## Screening crystals that contain tantalum for a target transverse speed of sound

To find a transverse speed of sound of 3.271 km/s within 0.060 km/s among 11 crystals that contain tantalum, we calculated the candidates one at a time with PET-OMat-S in UPET. The mean atomic mass is already known for every candidate and is listed below.

| candidate | structure | mean atomic mass (u) |
|---|---|---|
| HfTa2C3 | I4/mmm | 96.07 |
| TaVMo2P4 | Pmm2 | 68.46 |
| TaPb2BiO6 | C2/m | 90.03 |
| Ta5MoN6 | P-6m2 | 90.40 |
| Ta2WC3 | P-3m1 | 96.96 |
| TiTaRhRu | P4mm | 108.20 |
| Ta5VC2N4 | Cm | 86.31 |
| TiTa4NbC4 | C2/m | 91.26 |
| Ta3VP4 | Pmm2 | 89.71 |
| Ta3NbCo8 | R3m | 92.27 |
| TaNbMo2 | C2/m | 116.44 |

Earlier results for crystals that contain tantalum show that those with a higher mean atomic mass mostly have a lower transverse speed of sound. This helps decide which candidate to try next. We start with TaPb2BiO6, which gives 2.013 km/s. The result is below the target, so the next candidate should have a lower mean atomic mass. TaVMo2P4, with 68.46 u, comes out at 3.975 km/s. Too high. We move to a higher mean atomic mass and try Ta5VC2N4 (86.31 u), which gives 3.659 km/s. The result is above the target, so the next candidate should have a higher mean atomic mass. Ta3VP4, with 89.71 u, comes out at 3.513 km/s. No match this time. For the target (3.271 km/s), the results and the selection rule point to a mean atomic mass somewhere between 89.71 u and 90.03 u, and none of the candidates left to try lies there. Closest so far: Ta3VP4, with 3.513 km/s.